## Adjusting the electron affinity of CdSe (wurtzite) by varying the thickness of a film with (10-10) faces

To determine the thickness of a film with (10-10) faces at which CdSe (wurtzite) attains an electron affinity of 4.28 eV, within 0.04 eV, a series of HSE06@PBE calculations was carried out in GPAW. The underlying structures are those obtained from an earlier relaxation with PBEsol. Calculations are available only at 3.7, 7.5, 11.2 and 14.9 Å, so the search is confined to these settings.

The value obtained at 14.9 Å, the starting point, is 4.40 eV. With the first run placed at one end of the range of settings and its result too high, the remaining candidates all lay on one side, and the following run, at 7.5 Å, gave 4.11 eV. With the target enclosed by the runs at 7.5 Å and 14.9 Å, the search continues at 11.2 Å, where the value is 4.28 eV. This lies within the tolerance, and the search ended there.